# Screening films that contain gallium by surface energy

Using LDA in CP2K, I calculate the surface energy of 14 films that contain gallium one at a time until one gives 0.70 J/m² within 0.06 J/m². I list below the mean nearest-neighbour distance of each candidate, as known from earlier calculations.

| candidate | crystal structure | film | mean nearest-neighbour distance (Å) |
|---|---|---|---|
| GaIn2N3(100) | Cmc2_1 | 5.2 Å | 1.9927 |
| GaN(110) | zinc blende | 6.4 Å | 1.8769 |
| GaIn2As3(100) | Imm2 | 8.4 Å | 2.4893 |
| GaInSeS(100) | Pmn2_1 | 7.7 Å | 2.3847 |
| AlGa2N3(010) | Immm | 8.3 Å | 2.0415 |
| GaSb(110) | zinc blende | 8.6 Å | 2.6117 |
| AlGaSbAs(11-20) | R3m | 4.1 Å | 2.4373 |
| GaTlAsP(11-20) | R3m | 4.1 Å | 2.3854 |
| AlGa4Sb5(100) | Imm2 | 4.3 Å | 2.5778 |
| GaIn2P3(010) | Imm2 | 6.1 Å | 2.4266 |
| AlGaInN3(100) | P2_1 | 9.8 Å | 1.8919 |
| AlGaPN(11-20) | R3m | 5.3 Å | 1.9611 |
| GaAlN2(11-20) | P3m1 | 4.8 Å | 1.8252 |
| Ga2O3(001) | C2/m | 11.4 Å | 1.8411 |

For films that contain gallium, a larger mean nearest-neighbour distance has mostly gone with a lower surface energy in earlier results, and this guided my choice.

For GaIn2N3(100), the first candidate, I get 1.80 J/m². To bring the value down, I pick GaIn2As3(100), with a larger mean nearest-neighbour distance (2.4893 Å), and get 0.66 J/m². GaIn2As3(100) meets the target with 0.66 J/m², after two runs.